Screening crystals that contain magnesium for a desired volume per atom

Which of 8 crystals that contain magnesium has a volume per atom of 26.891 Å³, within 0.500 Å³? The volume per atom is calculated with AM05 in VASP 6.6.1, one candidate at a time. The mean atomic mass is already known for each candidate and is listed below.

```
candidate     structure  mean atomic mass (u)
Mg2Sn      antifluorite                 55.77
MgCd4O5             R3m                 55.39
Ca3MgF8           Pm-3m                 24.71
Mg2Si      antifluorite                 25.56
MgCN2              R-3m                 16.08
Mg2C       antifluorite                 20.21
Mg2Ge      antifluorite                 40.41
Mg2Pb      antifluorite                 85.27
```

Previous calculations on crystals that contain magnesium show a tendency for the volume per atom to be larger when the mean atomic mass is higher, and this informs the selection.

The search begins with Mg2Ge. Its volume per atom is calculated as 21.619 Å³. The result falls short of the target, so the search turns to a higher mean atomic mass. With Mg2Sn, whose mean atomic mass is 55.77 u, the value is 25.856 Å³. The value lies below the target. The next candidate has a higher mean atomic mass: Mg2Pb, at 85.27 u, which gives 27.086 Å³. Mg2Pb meets the target with 27.086 Å³, after three runs.